Which of 12 crystals that contain nitrogen has a band gap of 4.24 eV, within 0.20 eV? We calculate the band gap for one candidate at a time with PBE+D3(BJ) in CP2K. Structure relaxation was done with PBEsol prior to the calculations listed here.

Candidates and their known mean atomic mass:

```
candidate  structure  mean atomic mass (u)
Li2Cd2PN         R3m                 47.28
CsCNO           Pnma                 43.73
Si3N4           P31c                 20.04
AlN         wurtzite                 20.49
AlGa3AsN3       P3m1                 44.14
Zn2SiGeN4         Pc                 35.94
GaIn2N3         P3m1                 56.90
In2PN         Pmc2_1                 68.66
AlGa2N3         Imm2                 34.74
Si2GeN4           Cc                 26.40
Sn3N4           P31c                 58.88
Ca6SbPN2      P4/mmm                 42.12
```

The choice follows a trend seen in earlier results for crystals that contain nitrogen. When the mean atomic mass is higher, the band gap is mostly smaller.

1. We start with GaIn2N3. It gives 0.00 eV.
2. Below the target, so we move to a lower mean atomic mass. Si2GeN4 has 26.40 u and gives 3.48 eV.
3. This falls short. The next candidate, AlN, has a lower mean atomic mass of 20.49 u. Its result is 4.19 eV.

This is the one that was looked for. The search stops after three runs.